Using PET-MAD-S 1.6+D3(BJ) in UPET, I searched for the biaxial strain in the (0001) plane at which GaBP2 (R3m) has a mean nearest-neighbour distance of 2.070 Å, within 0.001 Å. Keep in mind that calculations could only be done for 0, +1, +2 and +3 %.

At +3 %, the first calculation comes out at 2.086 Å. Given that stretching a crystal usually moves its atoms apart and that the result is too high, +2 % is next. That run returned 2.079 Å.

From a linear estimate through the last two runs, the target should be near +0.7 %. The closest available setting, +1 %, gives 2.072 Å. Continuing in the same direction to 0 % gives 2.066 Å. In the end no available setting works. The target, 2.070 Å, lies between the results of the neighbouring settings 0 % and +1 %, and both fall outside the tolerance. +1 % is closest, at 2.072 Å, and a straight-line estimate between the two puts the target near +0.7 %.

The full list of runs, kept in the order they were carried out, is below.

| strain (%) | mean nearest-neighbour distance (Å) |
|---|---|
| 3 | 2.086 |
| 2 | 2.079 |
| 1 | 2.072 |
| 0 | 2.066 |